**Finding the pressure that gives Al2O3 (R-3c) a target volume per atom**

Runs with rigid-ion Morse in LAMMPS are used to find the pressure at which the volume per atom of Al2O3 (R-3c) equals 8.189 Å³ within 0.008 Å³. Calculations are available only at the following settings: 0, 1.5, 3, 4.5 and 6 GPa.

We start at 0 GPa and obtain 8.337 Å³. The value so far is too high. Since pressure lowers the volume per atom, the next run moves to 1.5 GPa, which gives 8.293 Å³.

Drawing a straight line through the last two results puts the target near 5.0 GPa. At the nearest setting, 4.5 GPa, the result is 8.206 Å³. The last step did not go far enough. At 6 GPa the result is 8.165 Å³. Neither 4.5 GPa nor 6 GPa gives a result within the tolerance, although the target of 8.189 Å³ falls between them and no setting lies in between. Of the two, 4.5 GPa comes closer, with 8.206 Å³. A straight line through both results meets the target at roughly 5.1 GPa.